Which of 13 films that contain oxygen has an electron affinity of 3.98 eV, within 0.20 eV? The electron affinity is calculated for one candidate at a time, with PBEsol in Quantum ESPRESSO 7.5. The structures come from an earlier relaxation with PBE. Earlier calculations give the band gap of each candidate. The table lists them.

<table>
<tr><th>candidate</th><th>crystal structure</th><th>film</th><th>band gap (eV)</th></tr>
<tr><td>ZrGeO4(010)</td><td>Cmmm</td><td>16.9 Å</td><td>0.92</td></tr>
<tr><td>ZrO2(010)</td><td>P2_1/c</td><td>10.5 Å</td><td>2.10</td></tr>
<tr><td>KAlMo2O8(10-10)</td><td>P-3m1</td><td>9.7 Å</td><td>0.59</td></tr>
<tr><td>Sr2SO(11-20)</td><td>R-3m</td><td>7.9 Å</td><td>2.24</td></tr>
<tr><td>SiSnSeO3(100)</td><td>–</td><td>9 Å, Se at the surface</td><td>0.46</td></tr>
<tr><td>TiO2(100)</td><td>–</td><td>9 Å, O at the surface</td><td>2.41</td></tr>
<tr><td>SiGeO4(010)</td><td>Cmmm</td><td>15.5 Å</td><td>2.04</td></tr>
<tr><td>Zr2SnO6(010)</td><td>–</td><td>8 Å, Sn at the surface</td><td>1.66</td></tr>
<tr><td>ScTaO4(001)</td><td>P2/c</td><td>7.7 Å</td><td>2.99</td></tr>
<tr><td>HfO2(100)</td><td>P4_2/nmc</td><td>5.4 Å</td><td>2.64</td></tr>
<tr><td>CdSO4(100)</td><td>Pmn2_1</td><td>13.2 Å</td><td>2.66</td></tr>
<tr><td>Y2Si2O7(110)</td><td>C2/m</td><td>16.3 Å</td><td>4.21</td></tr>
<tr><td>YTaO4(100)</td><td>I-4m2</td><td>8.0 Å</td><td>3.55</td></tr>
</table>

For films that contain oxygen, those with a larger band gap mostly have a smaller electron affinity. This guides the choice.

Start with ZrGeO4(010). The result is 6.28 eV.

The result is above the target. We pick a crystal with a larger band gap. This is TiO2(100), at 2.41 eV. It gives 5.30 eV.

That is too high. So a crystal with a larger band gap is next: YTaO4(100), with 3.55 eV. It gives 3.08 eV.

Linear estimate for the band gap: about 3.09 eV. Nearest remaining candidate: ScTaO4(001), with 2.99 eV. Result: 3.53 eV.

Too low. Next is CdSO4(100), whose band gap is smaller (2.66 eV). The result is 4.95 eV.

Step back over the results. The rule and the values so far bound the band gap from 2.66 eV to 2.99 eV. No untried candidate fits inside these bounds. Best value reached: 3.53 eV, for ScTaO4(001). Runs made in total: five runs.